# Finding the strain along [1-100] under uniaxial stress that gives Si4PbC7 (P-6) a chosen transverse strain

The aim here is to find the strain along [1-100] under uniaxial stress at which the transverse strain of Si4PbC7 (P-6) reaches 0.324 %, to within 0.030 %. This was done with calculations using PBE+D3(BJ) in GPAW. It should be said that runs could only be carried out at -1.5, -0.75, +0.75 and +1.5 %, and no intermediate settings were considered.

At -0.75 %, the first calculation gives 0.163 %.

It is known that a crystal that is stretched in one direction usually shrinks across it. As the result up to this point was too low, this pointed towards -1.5 %, which gave 0.315 %.

Since this is within the tolerance, the search stopped at this point, having taken two runs.